Target: formation energy of -1.1257 eV/atom, tolerance 0.0600 eV/atom. Candidates: 13 crystals that contain indium. Method: PBE. Program: the unnamed code. Calculations are made one candidate at a time.

Values of mean nearest-neighbour distance for all candidates are available from earlier calculations and are given in the table.

```
candidate	structure	mean nearest-neighbour distance (Å)
InClO	Fddd	2.32
Sc6In2CN	Fm-3m	2.44
Zn2InAgSe4	Cm	2.52
Ga3InB	Pm-3m	2.44
InNi2Ag	P4/mmm	2.71
GaInS3	R-3	2.47
GaInCu2O4	P-6m2	1.92
In6Co2CuAu3	P2/m	2.76
Ga2In2Sb3N	R3m	2.52
AlGaIn2AsP3	Pmm2	2.46
GaInN2	I-42d	2.03
Gd3Sc4InO12	P3m1	2.21
In6SbAs2P3	P31m	2.63
```

In earlier results for crystals that contain indium, crystals with a larger mean nearest-neighbour distance mostly also had a higher formation energy, and this is used to direct the search. The first candidate is GaInN2. Its formation energy is -0.1327 eV/atom. The value is too high. GaInCu2O4, with its smaller mean nearest-neighbour distance of 1.92 Å, is calculated next and yields -1.1601 eV/atom. This crystal meets the criterion, which concludes the search.